The search covers 10 films that contain cadmium, looking for a surface energy of 0.325 J/m² within 0.008 J/m², and each candidate is calculated individually with PBE in Quantum ESPRESSO.

Here are the values of mean nearest-neighbour distance for the candidates, all from earlier calculations:

```json
[
  {"candidate": "Cd5Te3Se2(010)", "crystal structure": "Cm", "film": "9.1 Å", "mean nearest-neighbour distance (Å)": 2.699},
  {"candidate": "Zn3CdO4(11-20)", "crystal structure": "P3m1", "film": "8.4 Å", "mean nearest-neighbour distance (Å)": 1.975},
  {"candidate": "V2Cd2O7(110)", "crystal structure": "C2/m", "film": "16.6 Å", "mean nearest-neighbour distance (Å)": 1.817},
  {"candidate": "Cd4PbSe5(100)", "crystal structure": "Imm2", "film": "4.4 Å", "mean nearest-neighbour distance (Å)": 2.630},
  {"candidate": "Cd2As2O7(110)", "crystal structure": "C2/m", "film": "16.7 Å", "mean nearest-neighbour distance (Å)": 1.824},
  {"candidate": "CdS(10-10)", "crystal structure": "wurtzite", "film": "14.6 Å", "mean nearest-neighbour distance (Å)": 2.523},
  {"candidate": "CdZnS2(10-10)", "crystal structure": "P6_3mc", "film": "6.9 Å", "mean nearest-neighbour distance (Å)": 2.339},
  {"candidate": "Zn2Cd3Se3S2(010)", "crystal structure": "Cm", "film": "4.2 Å", "mean nearest-neighbour distance (Å)": 2.391},
  {"candidate": "BeCdHgTe3(11-20)", "crystal structure": "P3m1", "film": "6.7 Å", "mean nearest-neighbour distance (Å)": 2.621},
  {"candidate": "CdTe(10-10)", "crystal structure": "wurtzite", "film": "12.1 Å", "mean nearest-neighbour distance (Å)": 2.820}
]
```

For films that contain cadmium, earlier results show that the surface energy is mostly lower where the mean nearest-neighbour distance is larger, so the search follows that trend.

First up is Cd2As2O7(110), with a result of 0.349 J/m². That is too high, so the next candidate should have a mean nearest-neighbour distance that is larger: CdZnS2(10-10), with 2.339 Å. It gives 0.375 J/m². The result for CdZnS2(10-10) moved away from the target, against the rule of thumb, so the mean nearest-neighbour distance is evidently not all that matters. The search continues regardless. Being too high, this calls for a candidate with a mean nearest-neighbour distance that is larger. CdS(10-10), at 2.523 Å, gives 0.323 J/m². This is the crystal we were looking for, so the search stops here.